# Which thickness of a film with (10-10) faces brings AlN (wurtzite) to the wanted band gap

Here is how I looked for the thickness of a film with (10-10) faces that brings the band gap of AlN (wurtzite) to 2.84 eV, within 0.01 eV. All runs used LDA in GPAW 26.7.0. For the setting itself, the options are limited to 5.4, 10.7, 16.1 and 21.4 Å.

The run at 10.7 Å came first, with 2.73 eV. Too low, but with only one run I couldn't tell which way to move. A second run at 5.4 Å gave 2.60 eV. The step moved away from the target, so the next run was at 16.1 Å, on the other side, giving 2.81 eV. That went the right way but not far enough, so I went further, to 21.4 Å. It gave 2.84 eV. With that, the target of 2.84 eV is met within the tolerance, and the search is done.